### Finding the pressure at which SrF2 (fluorite) reaches the wanted density

Using PBE in CP2K 2026.2, we search for the pressure at which the density of SrF2 (fluorite) equals 4.415 g/cm³ within 0.020 g/cm³. Only the settings 0, 2, 4, 6 and 8 GPa are available for runs.

Run 1 at 0 GPa gives 4.077 g/cm³.

The value so far is too low. Since pressure raises the density, the next run used 2 GPa, which gave 4.199 g/cm³.

A straight line through the last two results meets the target at about 5.5 GPa, so we run at the nearest available setting, 6 GPa, and get 4.410 g/cm³.

The target, 4.415 g/cm³, is met within tolerance. Search complete.